The question addressed is at which biaxial strain in the (0001) plane the volume per atom of SiSn (R3m) reaches 25.938 Å³, within 0.080 Å³. This is answered by PBEsol calculations in VASP. Only the settings -3, -2, -1 and 0 % are available for the runs.

A first run was made at -1 %, giving 26.513 Å³. Because stretching a crystal usually gives it more volume, a value that is too high indicates on which side the next setting should lie. The run is therefore made with -2 %. It gives 26.105 Å³. The next run was made further along, at -3 %, because the last step had not gone far enough. It gave 25.704 Å³. The target of 25.938 Å³ lies between the results for -3 % and -2 %, which are neighbouring settings, but neither result is within the tolerance. The closest result, 26.105 Å³, is obtained with -2 %. A straight line between the two results reaches the target at about -2.4 %.

All completed runs are given in the following table, listed in the order in which they were made.

| strain (%) | volume per atom (Å³) |
|---|---|
| -1 | 26.513 |
| -2 | 26.105 |
| -3 | 25.704 |